## Tuning the lattice parameter c of Ag4TeSe (Pc) by pressure

Target: lattice parameter c of 8.807 Å for Ag4TeSe (Pc), within 0.003 Å. Setting to vary: pressure. Calculations with PBEsol in VASP. We can compute at 0, 0.5, 1 and 1.5 GPa and at no other settings.

Run 1, at 0.5 GPa, gives 8.823 Å.

1 GPa is next, because pressure usually shortens the lattice parameters and the value so far is too high. It gives 8.808 Å.

That is within the tolerance. We stop here.